Our aim was to find a candidate among 10 crystals that contain selenium with a density of states near the Fermi level within 0.02 states/eV per atom of 1.08 states/eV per atom. The calculations were done one crystal at a time in SIESTA with optB88-vdW.

From earlier calculations we already know the volume per atom for every candidate. These values are shown here:

| candidate | volume per atom (Å³) |
|---|---|
| W3Te2Se4 (P3m1) | 23.276 |
| TiSnAs2Se2 (Imm2) | 23.318 |
| ScSe (NiAs type) | 20.982 |
| CdSiTe2Se (R3m) | 27.395 |
| Pt3Te2Se4 (P3m1) | 23.383 |
| Sn3Te2Se4 (P3m1) | 29.376 |
| PtReSe4 (P2/m) | 21.901 |
| NbMoTeSe3 (P3m1) | 23.378 |
| CoCuSe2 (P-4m2) | 19.938 |
| Pt2Te2SeS (P3m1) | 22.843 |

To pick candidates, we used a trend from earlier results for crystals that contain selenium. There, a larger volume per atom mostly comes with a lower density of states near the Fermi level.

We started with TiSnAs2Se2, which gives 0.74 states/eV per atom.

The value is below the target, so we picked ScSe, which has a smaller volume per atom (20.982 Å³). Its result is 0.67 states/eV per atom.

For ScSe, the result moved away from the target, against the rule of thumb, so the volume per atom is not all that counts. We carried on with the search. Because the value is below the target, CoCuSe2 is tried next, since its volume per atom of 19.938 Å³ is smaller. It returns 1.09 states/eV per atom.

That is close enough, so this is the one.